# The volume per atom of crystals of two elements and the search for a specified value

Which of 13 crystals of two elements has a volume per atom of 19.1 Å³, to within 1.0 Å³? To answer this, candidates are calculated one after another with BLYP in the unnamed code.

The mean atomic mass of each candidate is already known and is listed below.

```
candidate    structure  mean atomic mass (u)
LuH2          fluorite                  59.0
PbS          rock salt                 119.6
MnSe         rock salt                  67.0
LaSb         rock salt                 130.3
KI           rock salt                  83.0
HgS        zinc blende                 116.3
AlIr         CsCl type                 109.6
ZrS          rock salt                  61.6
CdSe       zinc blende                  95.7
PbSe         rock salt                 143.1
ScS          rock salt                  38.5
BN         zinc blende                  12.4
PbTe         rock salt                 167.4
```

Since earlier results for crystals of two elements show a larger volume per atom mostly where the mean atomic mass is higher, the candidates are chosen with this in view.

The search begins with KI, which gives 49.2 Å³. Since the result is too high, the search moves to a lower mean atomic mass. The candidate BN, whose mean atomic mass is 12.4 u, gives 6.1 Å³. According to a linear estimate based on the last two results, the target corresponds to a mean atomic mass of about 33.7 u. ScS, at 38.5 u, is the closest candidate remaining and gives 18.7 Å³. This result matches the target within the tolerance, so the crystal is the one being looked for. The search required three runs.